The aim is to identify which of 10 crystals that contain indium has a shear modulus of 58 GPa, within 3 GPa. The shear modulus is calculated for one candidate at a time, using PET-MAD-S 1.6+D3(BJ) in UPET 0.3.1.

For all candidates, the mean nearest-neighbour distance has already been calculated. The values are collected below.

| candidate | structure | mean nearest-neighbour distance (Å) |
|---|---|---|
| Y2Sc2GaInN6 | C2 | 2.1873 |
| AlGaInN3 | P3m1 | 1.9418 |
| Al3GaIn2N6 | Cm | 1.9330 |
| AlIn6As7 | R3m | 2.5847 |
| In3SbAsP | P3m1 | 2.6154 |
| InN | wurtzite | 2.1528 |
| ScInN2 | R3m | 2.1126 |
| Ga2InSb3 | P3m1 | 2.6799 |
| GaInSeS | R3m | 2.4968 |
| Sc3Al4InN8 | R-3m | 2.0960 |

Among crystals that contain indium, a larger mean nearest-neighbour distance has mostly been found together with a lower shear modulus in earlier results, and the search is directed accordingly. For Ga2InSb3, the first crystal considered, the calculation gives 26 GPa. The value lies below the target. The search therefore moves to GaInSeS, whose mean nearest-neighbour distance of 2.4968 Å is smaller, and obtains 19 GPa. Contrary to expectation, the result for GaInSeS is further from the target. The mean nearest-neighbour distance alone does not account for the behaviour, and the search continues. As the result is too low, a candidate with a smaller mean nearest-neighbour distance is taken next. For Y2Sc2GaInN6 (2.1873 Å), the calculation gives 58 GPa. This crystal meets the criterion, and no further candidates need to be examined.